**Finding the strain along [111] under uniaxial stress that gives HgF2 (fluorite) the wanted mean nearest-neighbour distance**

Which strain along [111] under uniaxial stress gives HgF2 (fluorite) a mean nearest-neighbour distance of 2.392 Å, within 0.002 Å? Calculations with r2SCAN in GPAW 26.7.0 settle this. Only -2.4, -1.6, -0.8 and 0 % are available as settings for the runs.

We start at 0 % and get 2.408 Å. With the value too high, we turn to -1.6 %, because stretching a crystal usually moves its atoms apart. This run gives 2.377 Å. A straight line through the last two points meets the target at roughly -0.83 %. At -0.8 %, the nearest setting, we get 2.392 Å. This lies within the tolerance, so the search stops here after three runs.

The following table collects the runs described above in the order in which they were carried out.

| strain (%) | mean nearest-neighbour distance (Å) |
|---|---|
| 0 | 2.408 |
| -1.6 | 2.377 |
| -0.8 | 2.392 |